**Finding the pressure that gives SiCO4 (Cmmm) a chosen lattice parameter c**

I want to find the pressure at which SiCO4 (Cmmm) has a lattice parameter c of 2.4112 Å, within 0.0020 Å. For this I use PBE+D3(BJ) in Quantum ESPRESSO. I can only run the calculation at 0, 2, 4 and 8 GPa, so I will restrict the search to these settings.

I begin at 0 GPa, which gives 2.4017 Å. Since the first run sat at the edge of the range and fell short, I can only move in one direction. I take 4 GPa and obtain 2.4201 Å. Drawing a straight line through the last two results, I expect the target near 2.1 GPa. I take the closest available setting, 2 GPa, and get 2.4110 Å. This is close enough to the target of 2.4112 Å, and the search ends after three runs.